We search 13 crystals that contain aluminium for one with a formation energy of -0.6986 eV/atom within 0.0500 eV/atom, calculating the formation energy with LDA in SIESTA 5.4.2 for one candidate at a time.

For each candidate, the mean nearest-neighbour distance is known from earlier calculations and appears in the table below.

```
candidate          mean nearest-neighbour distance (Å)
YAlPd (P-62m)                                     2.73
Ta2AlGa (Cmmm)                                    2.77
Al3AsP2 (I-4m2)                                   2.38
Al4TeSeS2 (P3m1)                                  2.44
Al3Sb2As (Cmcm)                                   2.69
ZnAl2S4 (spinel)                                  2.34
Al2AuPd (Heusler)                                 2.67
AlGaO3 (R-3)                                      1.87
TiAl3 (I4/mmm)                                    2.67
Al2CO (I-42d)                                     1.92
NaAlS2 (I-42d)                                    2.37
Al3InSbAs3 (Cm)                                   2.49
AlPbTe (R-3m)                                     2.70
```

In earlier results for crystals that contain aluminium, the formation energy is mostly higher where the mean nearest-neighbour distance is larger. This guides which candidate we examine next.

1. Starting with ZnAl2S4, we find a formation energy of -1.2236 eV/atom.
2. Since the result is too low, the next candidate has a larger mean nearest-neighbour distance. For Al4TeSeS2 (2.44 Å), we obtain -0.7037 eV/atom.

This crystal meets the requirement, and no further candidates need checking.